Searching crystals that contain palladium for a chosen mean nearest-neighbour distance

This entry searches 9 crystals that contain palladium for a mean nearest-neighbour distance of 2.4367 Å. A deviation of 0.0200 Å is accepted. Each candidate is calculated in turn with PET-OMat-S in UPET 0.3.1. The following table lists each candidate with its mean atomic mass.

```
candidate	mean atomic mass (u)
Ni2Cu3Pd4Sn3 (P3m1)	91
Co6NiPdSi8 (R3)	46
EuPd2Ge2 (P4/nmm)	102
CoPd3Te2S2 (P3m1)	87
LiMgPdSn (P4/nmm)	64
PdPt3 (Pmmm)	173
InAuPd2 (P4_2/mmc)	131
Mn2ZnPd (P4/mmm)	70
Fe2Co7Pd (P3m1)	63
```

Among crystals that contain palladium, a higher mean atomic mass mostly goes with a larger mean nearest-neighbour distance. This rule comes from earlier results. It is used to pick the next candidate. Candidate one is Ni2Cu3Pd4Sn3. The calculated value is 2.6049 Å. The value is too high. The search moves to a lower mean atomic mass. For Fe2Co7Pd, with 63 u, the result is 2.4735 Å. This is above the target. The next candidate should have a lower mean atomic mass. The choice is Co6NiPdSi8 (46 u), which gives 2.3271 Å. No match was found. For the wanted crystal, the mean atomic mass should lie between 46 u and 63 u. This follows from the results so far and from the rule that guided the search. No candidate left untried falls between these values. The result nearest to this range was that of Fe2Co7Pd, at 2.4735 Å.